The biaxial strain in the (001) plane is sought at which LuNbSi2O8 (I-4m2) has a band gap of 2.64 eV, with a tolerance of 0.01 eV. Calculations with PBE in CP2K 2026.2 decide the question. Runs can be performed at -3, -1.5, 0, +1.5 and +3 %, and at no other setting.

The search begins at 0 %, where the value obtained is 2.58 eV.

Since the result lies below the target and one run fixes no direction, a further run is made at +1.5 %. It yields 2.48 eV.

A straight line through the two most recent runs puts the target at roughly −0.9 %. The next run uses −1.5 %, the closest possible setting, and yields 2.64 eV.

With this result the target of 2.64 eV is reached within the tolerance, and the search stops.